The question is at which share of Ti replaced by Sn the formation energy of TiO2 (P6_222) reaches -1.2760 eV/atom, within 0.0900 eV/atom. Calculations with SevenNet-l3i5 in SevenNet 0.13.0 provide the answer. Only the settings 0, 33.3, 66.7 and 100 % can be examined, as the runs are restricted to these values.

The first calculation, at 0 %, gives -3.0088 eV/atom.

With the first run placed at one end of the range of settings and its result too low, the remaining candidates all lay on one side, and the following run, at 33.3 %, gave -2.4469 eV/atom.

Since the change was in the right direction but too small, a run at 66.7 % follows, which gives -1.8550 eV/atom.

A straight line through the last two results reaches the target at about 99 %. The nearest available setting is 100 %, which gives -1.2419 eV/atom.

That result falls within the tolerance, which brought the search to an end.